We seek, among 14 crystals that contain indium, a crystal whose band gap is 0.440 eV to within 0.050 eV. Each candidate is calculated in turn using LDA in SIESTA. Structural relaxation was carried out separately, with PBE, prior to these calculations. The table lists the known mean atomic mass of every candidate.

| candidate | mean atomic mass (u) |
|---|---|
| In5AsP4 (R3m) | 77.3 |
| Ga3In3AsP5 (Cm) | 65.3 |
| GaIn5As6 (Cm) | 91.1 |
| InAlN2 (Pmn2_1) | 42.5 |
| V3In3N8 (Pm) | 43.5 |
| In8Te6SeS (Cmm2) | 112.2 |
| Al2In2SbAs3 (Fmm2) | 78.8 |
| ZnIn2O4 (spinel) | 51.3 |
| Al2InSb3 (P3m1) | 89.0 |
| AlGa3InN5 (Cm) | 42.1 |
| Li4InAgSn2 (R-3m) | 61.0 |
| AlGaInSbAs2 (Pmn2_1) | 80.5 |
| In3Ag5 (P-3m1) | 110.5 |
| InGaZnO4 (R3m) | 44.8 |

The choice is guided by a trend seen in earlier results for crystals that contain indium: a higher mean atomic mass mostly comes with a smaller band gap. We begin with AlGa3InN5 and obtain 1.369 eV. The value exceeds the target, so the choice moves to a higher mean atomic mass. AlGaInSbAs2 (80.5 u) gives 0.000 eV. A straight line through the last two results puts the target at a mean atomic mass of about 68.2 u. Of the remaining candidates, Ga3In3AsP5 comes nearest (65.3 u). It gives 0.393 eV. Since this agrees with the target 0.440 eV, the crystal sought has been found.